Finding the share of Te replaced by S at which Zn2TeSe (P2) reaches a target mean nearest-neighbour distance

Using VASP with PBEsol, we search for the share of Te replaced by S that gives Zn2TeSe (P2) a mean nearest-neighbour distance of 2.516 Å, accepting any result within 0.007 Å of this value. Runs are available at 0, 33.3, 66.7 and 100 % and at no other setting.

The search opens with a run at 66.7 %, which gives 2.425 Å. The first value is below the target, and to learn which direction to take, we perform a second run at 33.3 %, where the result is 2.460 Å. The last step went in the right direction but not far enough, so we continue further to 0 %, which gives 2.521 Å. Since this falls inside the tolerance, the search ends, after three runs in total.